### Which of the crystals of the Cu3Au type that contain lithium has the density I was after

I wanted to find, among 8 crystals of the Cu3Au type that contain lithium, one with a density of 1.01 g/cm³ give or take 0.20 g/cm³. Each candidate was calculated in turn with PBE in Quantum ESPRESSO 7.5. The table below gives the known mean atomic mass of each candidate.

```
candidate,mean atomic mass (u)
Ca3Li,32
Li3Cu,21
LiPt3,148
Li3La,40
Li3Cd,33
LiAl3,22
LiCd3,86
CaLi3,15
```

In earlier results for crystals of the Cu3Au type that contain lithium, the ones with a higher mean atomic mass mostly had a higher density, which is what I used here.

The first run, on LiPt3, gives 16.91 g/cm³. Since the value is too high, the next choice is Li3Cu, whose mean atomic mass is lower at 21 u. The result is 2.31 g/cm³. This is too high, so a crystal with a lower mean atomic mass is next: CaLi3, with 15 u. It gives 0.93 g/cm³. That matches 1.01 g/cm³, so this is the crystal I was after, found in three runs.